The target is a mean nearest-neighbour distance of 2.181 Å for SrZrSnPbO6 (P4/mmm), within 0.001 Å. I varied the pressure and calculated each setting with PBEsol in VASP. I can only run it at 0, 2.5, 5 and 7.5 GPa.

The first run, at 2.5 GPa, gives 2.200 Å.

The current value is too high. The relevant fact here is that pressure usually brings the atoms closer together. Following it, the next setting is 5 GPa. That run gives 2.191 Å.

The linear estimate from the last two runs is about 7.8 GPa. I used 7.5 GPa, the closest setting, and got 2.181 Å.

This is close enough to 2.181 Å. The search ends after three runs.